Calculations with PET-OMat-S in UPET 0.3.1 were run to find the biaxial strain in the (001) plane that brings the density of KLaTi2O6 (I-42m) to 4.86 g/cm³, within 0.01 g/cm³. Runs are restricted to -1.5, 0, +1.5 and +3 %, and no intermediate settings can be computed.

The search begins at 0 %, which gives 5.05 g/cm³. So far the value is too high. Since stretching a crystal usually lowers its density, the next setting lies on the side that corrects this, and +1.5 % gives 4.96 g/cm³.

The last two runs, joined by a straight line, point to about +3.2 %. Taking the nearest setting, +3 %, gives 4.86 g/cm³. That is close enough to 4.86 g/cm³, so the search stops after three runs.